The question is at which thickness of a film with (110) faces the ionisation energy of LiF (rock salt) reaches 7.144 eV. A tolerance of 0.003 eV is allowed. Calculations with PBE+D3(BJ) in Quantum ESPRESSO 7.5 answer it. The geometry of each crystal was first relaxed with r2SCAN. The available settings are 4.3, 7.2, 10.1 and 12.9 Å. No others can be used.

The search begins at 7.2 Å. This gives 7.105 eV. The value lies below the target. The direction is not yet known. So we try 4.3 Å, which gives 6.833 eV. This moved away from the target. We turn around and try 10.1 Å. The value is 7.143 eV. That lies within the tolerance. The search took three runs.